The target is an ionisation energy of 4.6 eV, with a tolerance of 0.1 eV, among 8 films that contain calcium. Each candidate is calculated in turn with PBEsol in CP2K. For the crystal structures, a prior relaxation with r2SCAN was used.

Earlier calculations give the band gap for every candidate, as listed here.

```
candidate         crystal structure   film  band gap (eV)
SrCaSb(100)                  I4/mmm  4.8 Å            0.3
CaZn2P2(11-20)                P-3m1  4.0 Å            1.7
Ca2SF2(11-20)                 P-3m1  9.7 Å            3.1
Ca2AuN(110)                    Cmcm  3.4 Å            0.6
CaCu2O3(100)                   Pmmn  8.1 Å            0.5
CaMoO4(001)                  I4_1/a  8.5 Å            3.3
BaSrCa2Sb2O(100)               I4mm  4.8 Å            0.9
SrCaCu2P2(11-20)              P-3m1  6.0 Å            0.4
```

For films that contain calcium, earlier results suggest that the ionisation energy is mostly higher where the band gap is larger. Candidates are chosen with this in mind. For SrCaSb(100), the first candidate, the result is 2.4 eV. Since the value is below the target, a candidate with a larger band gap is chosen: CaZn2P2(11-20), at 1.7 eV. Its result is 4.7 eV. The search ends here, since this crystal meets the target of 4.6 eV.